## SiGe (zinc blende): dependence of the bulk modulus on share of Si replaced by Sn

Calculations with r2SCAN in the unnamed code were used to find the share of Si replaced by Sn that brings the bulk modulus of SiGe (zinc blende) to 84 GPa within 1 GPa. The computed settings are restricted to 0, 25, 50, 75 and 100 %.

The initial calculation at 25 % yields 75 GPa. Too low. With only one run, the direction is unknown, so 50 % was tried next. The result is 67 GPa. Since the last step increased the deviation from the target, 0 %, on the other side, was tried next. It yields 84 GPa. The deviation from the target of 84 GPa is within the tolerance, and the search ends after three runs.